Among 15 crystals of space group C2/c, the one with a density of 9.962 g/cm³, within 0.400 g/cm³, was sought. The density was calculated for one candidate at a time at the PET-OMat-S level with UPET 0.3.1. Values of the mean atomic mass, available for all candidates beforehand, are collected below.

| candidate | mean atomic mass (u) |
|---|---|
| BaN2 | 55.1 |
| Na2Ni3P2Cl2 | 39.4 |
| Li2SnO3 | 30.1 |
| GaCuW2O8 | 52.4 |
| LiAgPtH2 | 62.4 |
| Sc2Al2InN5 | 32.9 |
| AsO2 | 35.6 |
| Na3BSeS2 | 31.8 |
| VWN2 | 65.7 |
| SnO2 | 50.2 |
| Cd2P3Cl | 58.9 |
| Sc3AlInN5 | 34.7 |
| NaSi | 25.5 |
| AuPt2 | 195.7 |
| HfNb2CN2 | 67.4 |

The choice of the next candidate was based on earlier results for crystals of space group C2/c, according to which a higher mean atomic mass is mostly accompanied by a higher density.

1. Initially, AsO2 was calculated, and its density was found to be 5.397 g/cm³.
2. The result lay below the target. Accordingly, a candidate with a higher mean atomic mass was selected, namely HfNb2CN2 (67.4 u), which gave 9.741 g/cm³.

This crystal is therefore the one that was sought, and the search was ended.